### Matching the volume per atom of NbMoCN (P3m1) to a target through the strain along [1-100] under uniaxial stress

Using VASP and PBEsol, we sought the strain along [1-100] under uniaxial stress at which the volume per atom of NbMoCN (P3m1) comes to 10.552 Å³, with a tolerance of 0.007 Å³. We can run at 0, +1, +2 and +3 % and at no other setting.

Starting at +3 %, we obtain 10.648 Å³. Because stretching a crystal usually gives it more volume, a result that is too high points to +2 %. That run gives 10.597 Å³.

From a straight line through the last two runs, the estimate is +1.1 %. The run at +1 %, nearest to it, gives 10.549 Å³. The result is within tolerance, which ends the search after three runs.

The runs described above, in sequence:

| strain (%) | volume per atom (Å³) |
|---|---|
| 3 | 10.648 |
| 2 | 10.597 |
| 1 | 10.549 |